**Finding the biaxial strain in the (001) plane that gives SiGeSn2O8 (P2/m) a set band gap**

The aim is to find the biaxial strain in the (001) plane that gives SiGeSn2O8 (P2/m) a band gap of 1.92 eV, to within 0.03 eV. We run calculations with PBEsol in VASP to find it. The runs are limited to -3, -2, -1 and 0 %.

We start at 0 %. The result is 1.43 eV. The search started at one end of the range, and the result was too low. That leaves only the settings on one side. I chose −2 % for the next run. The result was 1.73 eV. We draw a straight line through the last two results. It meets the target at about −3.3 %. So we run at −3 %, the closest available setting, and get 1.93 eV. This result is within the tolerance. The search took three runs in total.